**Finding the thickness of a film with (11-20) faces at which MnCo (WC type) reaches a target mean nearest-neighbour distance**

The question for MnCo (WC type) is this: at which thickness of a film with (11-20) faces does its mean nearest-neighbour distance come to 2.382 Å, within 0.006 Å? Calculations with PET-OMat-S in UPET will tell us. Here the choice is limited: a run can be performed at 3.7, 4.9, 6.1 and 7.3 Å, and at no other setting.

We begin at 7.3 Å, where the calculation yields 2.416 Å. A value that is too high at an end of the range tells us which way to go, since settings exist on one side only. The next step is 6.1 Å, and this run gives 2.414 Å. Going on in the same direction, to 4.9 Å, because the last step did not go far enough, we obtain 2.383 Å. The run at 4.9 Å gives 2.383 Å, which meets the target, so we stop here after three runs.